This search goes through 12 crystals that contain nickel to find one with a maximum atomic spin moment of 0.51 μB within 0.10 μB. The calculations use RPBE in SIESTA 5.4.2, one crystal at a time. Structural relaxation had been done separately, with PBE, prior to the calculations reported here.

The following table lists the density of states near the Fermi level of each candidate, taken from earlier calculations.

| candidate | structure | DOS within 0.2 eV of the Fermi level (states/eV per atom) |
|---|---|---|
| MnFeCo2Ni4 | Pmm2 | 0.85 |
| Ni2Cu | I4/mmm | 1.43 |
| FeNi | Cccm | 0.94 |
| Fe3Co2Ni | Cmmm | 0.93 |
| Sc2FeNiO6 | R3 | 0.41 |
| FeNiSi2O6 | R-3 | 0.48 |
| Co3NiCu2 | Cm | 0.99 |
| MnFeNi3Pt3 | P-4m2 | 0.61 |
| Fe2CoNi | R3m | 1.09 |
| Fe4Ni3 | C2/m | 0.96 |
| CoNiPd2 | P4/mmm | 1.58 |
| NiAu2Pd | P4/mmm | 1.17 |

The choice of candidates is guided by earlier results for crystals that contain nickel, in which a higher density of states near the Fermi level mostly came with a smaller maximum atomic spin moment. Starting with FeNi, we obtain a maximum atomic spin moment of 2.66 μB. The result lies above the target. We therefore move to a higher density of states near the Fermi level and calculate Ni2Cu (1.43 states/eV per atom), which yields 0.50 μB. This crystal therefore meets the requirement, which completes the search.